To find which of 11 crystals of two elements has a Fermi velocity of 7.60 ×10⁵ m/s, within 0.30 ×10⁵ m/s, we run TPSS calculations in VASP 6.6.1 on one candidate at a time. The structures themselves were relaxed with PBE, not with the method used for the values. The mean atomic mass of every candidate is already known:

| candidate | mean atomic mass (u) |
|---|---|
| PbBi (R-3m) | 208.1 |
| VNi2 (Immm) | 56.1 |
| HfTi3 (Pmmm) | 80.5 |
| BiTe (rock salt) | 168.3 |
| PbBi (WC type) | 208.1 |
| NbP (WC type) | 61.9 |
| NbW (CsCl type) | 138.4 |
| NbW (R-3m) | 138.4 |
| FeNi (P4/mmm) | 57.3 |
| FeNi (CsCl type) | 57.3 |
| SiGe (NiAs type) | 50.4 |

In earlier results for crystals of two elements, the Fermi velocity mostly rises with the mean atomic mass, so a higher mean atomic mass points to a higher Fermi velocity. This guides our choice.

Starting with HfTi3, we get a Fermi velocity of 2.69 ×10⁵ m/s. Since the value is too low, the next candidate has a higher mean atomic mass: BiTe with 168.3 u, giving 11.45 ×10⁵ m/s. To come down, we choose NbW (CsCl type), whose mean atomic mass is lower, at 138.4 u. Its result is 7.78 ×10⁵ m/s. This crystal meets the target within the tolerance, and the search ends after three runs.